We want to find the pressure at which BaSrTiSnO6 (Pmmm) attains a lattice parameter c of 5.6922 Å, to within 0.0040 Å. This is done with a series of calculations using PBE in VASP 6.6.1. A run is possible at each of 0, 2.5, 5 and 7.5 GPa, and these are the only settings we can use.

We begin at 0 GPa, where the calculation yields 5.7496 Å. The result up to this point is too high. It is known that pressure usually shortens the lattice parameters, so the setting has to be shifted accordingly, and with 2.5 GPa the calculation gives 5.7203 Å. A straight line through the last two runs reaches the target at about 4.9 GPa. The nearest available setting is 5 GPa, and there the result is 5.6930 Å. This lies within the tolerance of the target, so the search ends here.